The aim here is to find at which strain along [110] under uniaxial stress the volume per atom of AlP (zinc blende) comes to 20.73 Å³, within 0.02 Å³. I answer this with r2SCAN calculations in the unnamed code. Calculations can be carried out only at the following settings: -1.6, -0.8, 0, +0.8 and +1.6 %.

My first run used 0 % and gave a value of 20.56 Å³.

It is known that stretching a crystal usually gives it more volume. As my value so far was too low, I moved to +1.6 %, where the calculation gave 20.72 Å³. This is close enough to 20.73 Å³ to fall within the tolerance, so no further runs were needed.